### Finding the shear strain between [001] and [110] that gives GaP (zinc blende) a chosen minimum direct gap

Using LDA in ABINIT, we look for the shear strain between [001] and [110] that brings the minimum direct gap of GaP (zinc blende) to 1.55 eV, within 0.01 eV. The crystal structures were relaxed beforehand with r2SCAN. Only the settings 0, +1.5, +3 and +4.5 % are available for runs.

We start at 0 %, which gives 1.61 eV. The first run used the setting at one end of the range, and its value came out too high. That leaves only the settings on one side, so +1.5 % is tried next. It gives 1.55 eV. The result lies within the tolerance, which ends the search after two runs.